### The formation energy of crystals that contain tin and the search for a target value

A formation energy of −3.0019 eV/atom, within 0.0900 eV/atom, is the target. The 14 candidates are crystals that contain tin, and each is calculated individually with r2SCAN in VASP 6.6.1.

Earlier calculations give the mean nearest-neighbour distance of every candidate. These values are collected in the table below.

| candidate | structure | mean nearest-neighbour distance (Å) |
|---|---|---|
| InAg2Sn | P4/mmm | 3.0961 |
| GeSnO4 | Pmmm | 1.9474 |
| Ag3Pd3Sn2 | Pmm2 | 2.8261 |
| Ni2Cu3Au4Sn3 | P3m1 | 2.5930 |
| SiGe2SnO8 | C2/m | 1.8413 |
| CdSnAs2 | I-42d | 2.6344 |
| Si5Sn | P31m | 2.3859 |
| KScSn2O6 | P4/mmm | 2.1519 |
| CuAg2Sn | P-6m2 | 2.7845 |
| Cu2AgSn | F-43m | 2.7428 |
| SnO2 | P6_322 | 1.9301 |
| Sn2Pb3Se2S3 | C2/m | 2.9207 |
| Zr2SiSnO8 | I-4m2 | 1.8397 |
| Hf2SnC | P6_3/mmc | 2.4714 |

For crystals that contain tin, earlier results link mean nearest-neighbour distance and formation energy. Those with a larger mean nearest-neighbour distance mostly have a higher formation energy. This relation guides the choice. CdSnAs2 is calculated first. The result is −0.2035 eV/atom. The result is above the target. The next candidate, Zr2SiSnO8, has a smaller mean nearest-neighbour distance of 1.8397 Å and gives −2.9896 eV/atom. This value is within the tolerance. The search thus ends after two runs with this crystal.